The task is to find which of 10 films with (001) faces has an electron affinity of 2.149 eV, within 0.200 eV. For this, the electron affinity of one candidate after another is calculated with r2SCAN, using VASP. The structures were not relaxed in these calculations. They had already been relaxed with PBEsol. The table below gives the band gap for each candidate, as obtained in earlier calculations.

| candidate | crystal structure | film | band gap (eV) |
|---|---|---|---|
| AlNO4(001) | P2_1 | 7.9 Å | 2.102 |
| BaH2(001) | Pnma | 7.8 Å | 3.097 |
| Mg2ZnO3(001) | I4/mmm | 6.3 Å | 2.734 |
| GeO2(001) | rutile | 11.6 Å | 1.274 |
| PbSe(001) | rock salt | 15.3 Å | 0.913 |
| TaNO(001) | C2/m | 6.4 Å | 2.300 |
| CrO2(001) | P4_2/mnm | 5.8 Å | 1.027 |
| CsBr(001) | rock salt | 3.6 Å | 4.909 |
| Si(001) | diamond | 21.8 Å, H-capped | 1.005 |
| ZnO(001) | rock salt | 17.1 Å | 1.399 |

In earlier results for films with (001) faces, crystals with a larger band gap mostly showed a smaller electron affinity. Candidates are therefore picked with this trend in mind. The first candidate is AlNO4(001), for which an electron affinity of 6.489 eV is obtained. A larger band gap should bring the value down, so BaH2(001) is chosen, with 3.097 eV. Its result is 0.767 eV. The next candidate is chosen with a straight line through the last two results, which meets the target at a band gap of about 2.857 eV. This is closest to Mg2ZnO3(001) (2.734 eV), which gives 2.011 eV. This result lies within the tolerance, and the search among the crystals is stopped here after three runs.